### SnPb3S4 (P4/mmm): biaxial strain in the (110) plane required for a given volume per atom

The aim was to find the biaxial strain in the (110) plane at which the volume per atom of SnPb3S4 (P4/mmm) reached 26.32 Å³, within 0.05 Å³. This was determined by calculations with PBEsol in ABINIT. Calculations could be carried out only at 0, +0.8, +1.6 and +2.4 %.

At 0 %, the starting point, the result was 25.23 Å³. It was known that stretching a crystal usually gives it more volume. As the value was too low, +0.8 % was chosen next, and it gave 25.60 Å³.

A straight line through the last two runs reached the target at about +2.36 %. The nearest available setting, +2.4 %, gave 26.33 Å³. This lay within the tolerance, and no further settings were tried.